The aim was to find which of 9 films with (11-20) faces that contain gold has a surface energy of 1.155 J/m², within 0.020 J/m². Candidates were calculated one after another using EAM in LAMMPS 22 Jul 2025. Previous calculations give the mean nearest-neighbour distance of all candidates. They are summarised in the table that follows.

```
candidate       crystal structure    film  mean nearest-neighbour distance (Å)
AgAu(11-20)                  R-3m   4.3 Å                                 2.71
AgAu2(11-20)                P-3m1   4.3 Å                                 2.69
Cu3Au(11-20)                 R-3m   4.0 Å                                 2.50
Ag3Au(11-20)                 R-3m   5.7 Å                                 2.76
AuPd(11-20)                  R-3m   8.6 Å                                 2.70
AgAu2Pd(11-20)              P-6m2   5.8 Å                                 2.70
Cu2Au(11-20)            CdI2 type   6.8 Å                                 2.52
Ag6Au(11-20)                  R-3  11.4 Å                                 2.80
AuPt(11-20)               WC type   8.3 Å                                 2.67
```

For films with (11-20) faces that contain gold, earlier results indicate that the surface energy is mostly lower where the mean nearest-neighbour distance is larger. The choice of candidates follows this trend.

The first candidate was AgAu2Pd(11-20), with a surface energy of 1.256 J/m².

Since the value was above the target, we chose a crystal with a larger mean nearest-neighbour distance. The choice was Ag3Au(11-20), at 2.76 Å, which gave 1.091 J/m².

From the last two results, a linear estimate puts the target at a mean nearest-neighbour distance of roughly 2.74 Å. Among those left, AgAu(11-20) is nearest with 2.71 Å. It yielded 1.163 J/m².

It is therefore the crystal that was looked for. The search required three runs.